# Looking for a target Debye temperature among crystals that contain nitrogen

We are looking for a crystal among 14 crystals that contain nitrogen with a Debye temperature of 455.59 K, give or take 20.00 K. Each candidate is calculated in turn with PET-MAD-S 1.6 in UPET. The table below lists the volume per atom for each candidate, as found in earlier calculations.

| candidate | structure | volume per atom (Å³) |
|---|---|---|
| Ga5AsP3N | Cm | 18.6 |
| ZnCd2N2 | I4/mmm | 14.4 |
| MgZn3Si4N8 | P1 | 10.4 |
| Zr4HfV2N7 | Cm | 11.2 |
| Sc3AlIn2N6 | P3m1 | 14.1 |
| Cu2NF | P-4m2 | 11.5 |
| Lu4PN3 | Pm-3m | 15.3 |
| Nb3V2CN4 | Amm2 | 10.1 |
| CsReN2F2 | C2/c | 19.4 |
| YAlIn2N4 | I-42m | 14.7 |
| Sc5AlN6 | P31m | 12.8 |
| Sc3AlN4 | Pmmm | 10.6 |
| AgPN2 | I-42d | 11.1 |
| GaIn2As2N | I-4m2 | 21.8 |

To choose among the candidates, we lean on earlier results for crystals that contain nitrogen. In those, a larger volume per atom mostly came with a lower Debye temperature. The first candidate, Sc3AlN4, gives 942.34 K. To bring the value down, we choose a crystal with a larger volume per atom, namely Ga5AsP3N (18.6 Å³). The result is 427.74 K. Since that falls short, we go for a smaller volume per atom. Lu4PN3, with a volume per atom of 15.3 Å³, gives 458.71 K. This is close enough to the target of 455.59 K, so the search ends with this crystal after three runs.